Dependence of the density of ZnCu2O4 (I4_1/a) on biaxial strain in the (001) plane

The aim is to find the biaxial strain in the (001) plane at which the density of ZnCu2O4 (I4_1/a) reaches 6.10 g/cm³, within 0.02 g/cm³. This is determined with PET-MAD-S 1.6 calculations in UPET 0.3.1. Runs are available at -2.4, -1.2, 0, +1.2 and +2.4 % and at no intermediate or further settings.

At 0 %, the first calculation gives 6.29 g/cm³. The result so far is too high. Since stretching a crystal usually lowers its density, the next run used +2.4 %, which gave 6.11 g/cm³. This is sufficiently close to the target of 6.10 g/cm³, so the search ends after two runs.